The exercise asked at which biaxial strain in the (111) plane the maximum zone-centre phonon frequency without LO shift of Cs2NaMoF6 (Fm-3m) reached 476.2 cm⁻¹, within 0.9 cm⁻¹. Calculations with PBE in the unnamed plane-wave code were used to answer it. Calculations were limited to the settings -2.4, -1.2, 0, +1.2 and +2.4 %.

The first run, at +2.4 %, gave 471.4 cm⁻¹. With the first run at the end of the available range and its result too low, every remaining candidate lay on one side. We took +1.2 % next and obtained 476.0 cm⁻¹. The value was within the tolerance of the target, which ended the search.